We calculate the band gap of Zn4SiGe3N8 (P1) with r2SCAN in the unnamed plane-wave code at several values of the strain along [010] under uniaxial stress until it equals 2.463 eV within 0.005 eV. Runs can be made at -2.4, -1.2, 0, +1.2 and +2.4 % only.

The run at 0 % comes out at 2.425 eV. Too low, and one run shows no direction, so a second run follows at +1.2 %: 2.396 eV. A straight line through the last two runs reaches the target near −1.6 %. The nearest available setting, −1.2 %, gives 2.447 eV. A linear estimate puts the target at about −2.0 %, so −2.4 % is next and gives 2.461 eV. This is within the tolerance of the target, so the search ends.